Here we look for a crystal with a volume per atom of 46.88 Å³, within 0.60 Å³, among 9 crystals of the CsCl type. One candidate at a time is calculated with r2SCAN+rVV10 using the unnamed plane-wave code. As a starting point, the known mean atomic mass of every candidate is listed in the table below.

```
candidate	mean atomic mass (u)
BBi	109.9
MgB	17.6
ZnO	40.7
AlNi	42.8
KF	29.0
CdTe	120.0
PbS	119.6
CsI	129.9
CsH	67.0
```

Earlier results for crystals of the CsCl type show that those with a higher mean atomic mass mostly have a larger volume per atom. We can use this to guide the choice.

To start, we calculate CsH and obtain 26.63 Å³. Because the result is too low, we choose CsI, whose mean atomic mass of 129.9 u is higher. Its result is 46.65 Å³. That value is close enough to the target of 46.88 Å³, and this crystal is the one the search was after. It took two runs.